## Finding the biaxial strain in the (001) plane at which TaNb3S8 (P2/m) reaches a target volume per atom

The question is at which biaxial strain in the (001) plane the volume per atom of TaNb3S8 (P2/m) reaches 18.74 Å³, within 0.03 Å³. We answer it with PBEsol calculations in Quantum ESPRESSO 7.5. Only -1.5, -0.75, 0, +0.75 and +1.5 % are possible settings for a run here.

Starting from 0 %, we obtain 18.90 Å³. So far the result is too high. The physics helps here: stretching a crystal usually gives it more volume. Following that, we run -1.5 % and obtain 18.62 Å³.

Fit a straight line to the last two results and the target lands at roughly -0.86 %. At -0.75 %, the nearest setting, we get 18.76 Å³. That is within the tolerance, so the search stops here.